Matching a wanted effective electron mass within crystals that contain lead

Which of 8 crystals that contain lead has an effective electron mass of 1.307 mₑ, within 0.040 mₑ? Candidates are calculated one at a time, using PBEsol in Quantum ESPRESSO.

The band gap of every candidate is known from earlier calculations. It is listed below.

| candidate | structure | band gap (eV) |
|---|---|---|
| PbTiO3 | Amm2 | 1.92 |
| Pb3TeSeS | P3m1 | 0.33 |
| Li4Ti2SiPbO10 | P-4m2 | 1.83 |
| Si5PbN8 | I-4 | 2.08 |
| BaCa2PbBiSbS | I4mm | 0.32 |
| ZrAl2PbO6 | R32 | 2.11 |
| Mg4SiPbO8 | F-43m | 1.74 |
| Ba2PbO4 | Pbam | 1.22 |

Earlier results for crystals that contain lead show a trend. Those with a larger band gap mostly have a larger effective electron mass. This guides the choice.

First up: BaCa2PbBiSbS, with a calculated effective electron mass of 0.280 mₑ.

That is too low. The next candidate has a larger band gap: Mg4SiPbO8, at 1.74 eV. It gives 0.243 mₑ.

Against expectation, Mg4SiPbO8 moved the result away from the target. The band gap does not explain everything. Since the value is below the target, the next choice is ZrAl2PbO6, whose band gap is larger at 2.11 eV. The result is 1.320 mₑ.

The result matches 1.307 mₑ. This crystal is the answer.